We look among 11 crystals that contain calcium for one whose band gap is 0.81 eV, to within 0.20 eV. Each candidate is calculated separately with HSE06@PBE in GPAW. All structures were first relaxed with PBEsol. The calculations here then started from them.

Known beforehand, the mean atomic mass of the candidates:

```
candidate             mean atomic mass (u)
CaGaTlN2 (Cm)                        68.44
KCaBi (P4/nmm)                       96.05
BaCaMgTeO6 (F-43m)                   42.53
Ca2Si (antifluorite)                 36.08
CaMgS2 (P4/mmm)                      32.13
KCaCO3F (P-6m2)                      22.60
CaO (rock salt)                      28.04
Ca2BiSbO6 (C2/m)                     50.69
CaLi2Nb2O7 (Cmcm)                    29.31
Ca3BiN (Pm-3m)                       68.64
Ca2MgCd3Sb4 (Cm)                     92.87
```

For crystals that contain calcium, earlier results point one way: a higher mean atomic mass mostly comes with a smaller band gap. The choice of candidate follows this.

The first run, for BaCaMgTeO6, gives 4.16 eV. The result is above the target, so we move to a higher mean atomic mass. Ca2MgCd3Sb4 has 92.87 u and gives 0.92 eV. That settles it. This crystal is the one looked for.